### Identification of a crystal with a given volume per atom from among crystals of space group Pnma that contain oxygen

Among 9 crystals of space group Pnma that contain oxygen, one is sought whose volume per atom equals 10.723 Å³ within 0.100 Å³. The candidates are calculated one after the other with PBE in VASP 6.6.1. The candidates are listed below together with their known mean atomic mass.

```
candidate  mean atomic mass (u)
PbZrO3                    69.28
ZnSO4                     26.91
La2S2O                    71.59
GeO2                      34.88
HfPbO3                    86.74
Ga2SiO5                   30.94
In2SiO5                   42.21
Mg2SiO4                   20.10
Al2SiO5                   20.26
```

Among crystals of space group Pnma that contain oxygen, a higher mean atomic mass has in earlier results mostly gone with a larger volume per atom, and the search is guided accordingly.

The search begins with In2SiO5. Its volume per atom is calculated to be 13.892 Å³. The value is too high. Taking Mg2SiO4 next, whose mean atomic mass is 20.10 u and thus lower, gives 10.657 Å³. The search is thus complete: this crystal meets the requirement within the tolerance.